### Searching among crystals that contain gallium for a given band gap

We look among 11 crystals that contain gallium for one with a band gap of 1.45 eV, within 0.10 eV. The candidates are calculated one after the other with HSE06@PBE, using GPAW. The crystal structures had been relaxed beforehand with another method, PBEsol. As a guide, the table below shows the mean atomic mass of each candidate, known beforehand.

```json
[
  {"candidate": "Al7GaN8 (Pmm2)", "mean atomic mass (u)": 23.2},
  {"candidate": "Ga4In2AsP5 (Cm)", "mean atomic mass (u)": 61.5},
  {"candidate": "Al2Ga4PN5 (P1)", "mean atomic mass (u)": 36.2},
  {"candidate": "AlGaHgS4 (I-4)", "mean atomic mass (u)": 60.8},
  {"candidate": "Ga2InAsP2 (P3m1)", "mean atomic mass (u)": 65.2},
  {"candidate": "LuGaO3 (R3)", "mean atomic mass (u)": 58.5},
  {"candidate": "GaB2As3 (Cmc2_1)", "mean atomic mass (u)": 52.7},
  {"candidate": "Al5GaP6 (Cm)", "mean atomic mass (u)": 32.5},
  {"candidate": "GaIn3As2P2 (Cm)", "mean atomic mass (u)": 78.2},
  {"candidate": "Lu2AlGaS5O (Cm)", "mean atomic mass (u)": 62.3},
  {"candidate": "Al3Ga2P4N (Cm)", "mean atomic mass (u)": 35.8}
]
```

Since earlier results for crystals that contain gallium show the band gap mostly to be smaller when the mean atomic mass is higher, the candidates are chosen with this in mind.

The first candidate is AlGaHgS4, whose band gap comes out as 2.88 eV. That is too high, so the next candidate is a crystal with a higher mean atomic mass: GaIn3As2P2, whose mean atomic mass is 78.2 u. It gives 0.87 eV. As the result lies below the target, the next choice is Ga2InAsP2, with a lower mean atomic mass of 65.2 u. It gives 1.38 eV. That matches the target, 1.45 eV, and the search ends here.